I look for a net spin moment per atom of 1.31 μB, within 0.08 μB, among 12 films that contain manganese. The calculations are done with PBEsol in SIESTA, one crystal at a time. Earlier calculations give me the density of states near the Fermi level for each candidate, as follows.

```
candidate	crystal structure	film	DOS within 0.2 eV of the Fermi level (states/eV per atom)
MnFe2Ni3(110)	Pmmm	8.1 Å	0.896
MnCoSn2(110)	Heusler	6.7 Å	0.702
MnAu4(110)	I4/m	9.1 Å	0.355
MnAlNi2(110)	Heusler	6.1 Å	0.622
MnCo(110)	CsCl type	9.9 Å	1.142
Mn2CoAu(110)	P4/mmm	6.3 Å	0.686
Mn2FeNi(110)	P4mm	3.5 Å	0.876
Mn2Fe5Si7(110)	–	14 Å, Mn at the surface	0.489
RbMnSb(100)	P4/nmm	9.2 Å	0.736
Ba2TiMnSe5S(10-10)	–	12 Å, S at the surface	0.274
MnSi(001)	P2_13	6.7 Å	0.591
MnFeNiPt(11-20)	R3m	5.3 Å	1.123
```

Earlier results for films that contain manganese show that those with a higher density of states near the Fermi level mostly have a larger net spin moment per atom. I use this to guide my choice. To begin, I calculate MnFe2Ni3(110) and obtain a net spin moment per atom of 1.78 μB. That is too high, so I turn to a crystal with a lower density of states near the Fermi level: RbMnSb(100), at 0.736 states/eV per atom. It gives 1.33 μB. That is within the tolerance, so this is the crystal I was looking for.